The question addressed here is at which pressure the Fermi velocity of Sb (Pm-3m) comes to 16.574 ×10⁵ m/s within 0.030 ×10⁵ m/s. Calculations with PBEsol in VASP 6.6.1 provide the answer. Runs can be carried out at 0, 2, 4, 6 and 8 GPa, and at no other setting.

At 0 GPa, the initial run gives 16.207 ×10⁵ m/s. The value from the first run, made at the end of the available range, is too low. The search accordingly moves to the settings that remain on one side, beginning with 4 GPa, which gives 16.554 ×10⁵ m/s. This is within the tolerance, and the search ends after two runs.